Calculations with HSE06+D3 in VASP are used to find the pressure at which the volume per atom of H4CSN2 (P2_1/c) comes to 9.809 Å³, allowing a deviation of 0.100 Å³. Only the settings 0, 2, 4 and 8 GPa are accessible to calculation.

At 0 GPa, the starting point, the result is 11.884 Å³.

The value obtained so far is too high. Since pressure lowers the volume per atom, the next run is made at 2 GPa, which gives 10.597 Å³.

Drawing a straight line through the two most recent results, one expects the target at roughly 3.2 GPa. At 4 GPa, the nearest setting to this, the value is 9.823 Å³.

It agrees with the target of 9.809 Å³ within the tolerance, which concludes the search.